### Search over pressure for a target band gap of Cs2SnCl6 (Fm-3m)

Goal: a band gap of 2.382 eV (tolerance 0.010 eV) for Cs2SnCl6 (Fm-3m), by adjusting the pressure. Method: LDA in PySCF. The crystal structures were relaxed beforehand with r2SCAN. Only the settings 0, 0.5, 1 and 2 GPa are open to me for calculations.

The first run, at 0 GPa, gave 2.453 eV. Because the first result was too high at the extreme setting, only one side of the range is left to search. I took 1 GPa next and obtained 2.323 eV. The linear estimate from the two latest runs is 0.55 GPa. Taking the nearest setting, 0.5 GPa, I obtained 2.383 eV. The result lies within the tolerance of the target, so no further runs are needed.